## Determination of the biaxial strain in its plane that gave W2SeS3 (single layer) the wanted band gap

The task was to find the biaxial strain in its plane at which the band gap of W2SeS3 (single layer) reached 1.1 eV, within 0.1 eV. This was determined with PBE calculations in CP2K. Runs were restricted to 0, +0.75, +1.5 and +3 %.

Run one was done at 0 % and gave 1.8 eV. Since the first run was already at the limit of the range and gave too high a value, the remaining settings all lay in one direction. +1.5 % was selected next. Result: 1.4 eV. The last two runs, joined by a straight line, indicated about +2.62 %. At +3 %, the closest available, the result was 1.1 eV. This was within the tolerance, and the search ended after three runs.